# Matching a required minimum direct gap within a set of crystals that contain lead

Among 11 crystals that contain lead, the search looks for one with a minimum direct gap of 2.22 eV, within 0.10 eV. Each candidate is calculated separately with HSE06@PBE in GPAW. A prior relaxation with PBEsol provided the crystal structures for these calculations.

Each candidate's mean atomic mass is available in advance and appears in the table below.

| candidate | structure | mean atomic mass (u) |
|---|---|---|
| Cs2PbO3 | Cmcm | 86.84 |
| HgPb2S3 | P3m1 | 118.53 |
| Cs2Pb2Br3Cl3 | R-3m | 102.63 |
| PbS2O5 | P2_1/c | 43.91 |
| WPbO5 | I4mm | 67.29 |
| CsPbBrCl2 | P4/mmm | 98.18 |
| Pb3TeSeS | P3m1 | 143.37 |
| ZnPbS2 | P6_3mc | 84.17 |
| Mg2Zn3PbTe6 | P3m1 | 101.46 |
| SiPbO4 | I-4 | 49.88 |
| SrHf2PbO6 | P4/mmm | 74.78 |

In crystals that contain lead, the minimum direct gap is mostly smaller when the mean atomic mass is higher, as earlier results show. The search uses this trend to pick candidates. Calculation of SrHf2PbO6 comes first and gives 4.74 eV. Since the value is above the target, a crystal with a higher mean atomic mass is chosen next. This is HgPb2S3, at 118.53 u, and it gives 1.33 eV. A straight line through the last two results puts the target at a mean atomic mass of about 107.11 u. Of the remaining candidates, Cs2Pb2Br3Cl3 comes nearest, at 102.63 u, and gives 2.25 eV. This crystal is the one that was looked for, and the search ends after three runs.